For BiSb3Te2Se4 (Pm), we look for the biaxial strain in the (001) plane that brings the minimum direct gap to 0.226 eV, within 0.007 eV. Each setting is calculated with optB88-vdW, using VASP. All structures used here come from an earlier relaxation with PBE+D3(BJ). Only the following settings can be run: -3, -1.5, 0, +1.5 and +3 %.

At 0 % the result is 0.262 eV. That is higher than wanted, but from one run the direction is unclear. A run at -3 % gives 0.344 eV. A linear estimate through the two latest runs points to about +1.3 %. Taking the nearest setting, +1.5 %, we obtain 0.222 eV. This is within the tolerance, so the search stops here.